# Mean nearest-neighbour distance across crystals that contain germanium: locating a wanted value

Our target is a mean nearest-neighbour distance of 2.8076 Å, with a tolerance of 0.0400 Å, somewhere among 12 crystals that contain germanium. We calculate the candidates one by one with rev-vdW-DF2 in VASP 6.6.1.

For every candidate, the mean atomic mass is known beforehand and given below.

| candidate | structure | mean atomic mass (u) |
|---|---|---|
| GeBi2Sb2Se7 | P-3m1 | 107.2 |
| CdGe2I6 | P-3m1 | 113.2 |
| MnGeSeS | Pmn2_1 | 59.6 |
| InGeSbTe4 | Cm | 117.1 |
| Si5GeSnC5 | P3m1 | 32.7 |
| SiGe4C3 | P3m1 | 44.3 |
| GeSnSe2 | P4/nmm | 87.3 |
| GeSnO2 | Pma2 | 55.8 |
| GeSb2Te2S2 | R3m | 90.8 |
| TaSi4Ge3C2 | R3m | 53.5 |
| MnGe3Se3S | Pm | 67.7 |
| ScInGe2Te5 | P-3m1 | 104.8 |

The search is guided by a trend seen in earlier results for crystals that contain germanium. Those with a higher mean atomic mass mostly also have a larger mean nearest-neighbour distance.

First up is MnGe3Se3S, with a result of 2.6174 Å. Too low, so we choose a higher mean atomic mass. The next candidate is GeSnSe2 (87.3 u), which gives 2.7993 Å. Its result is within the tolerance, so the search stops here with this crystal as the answer.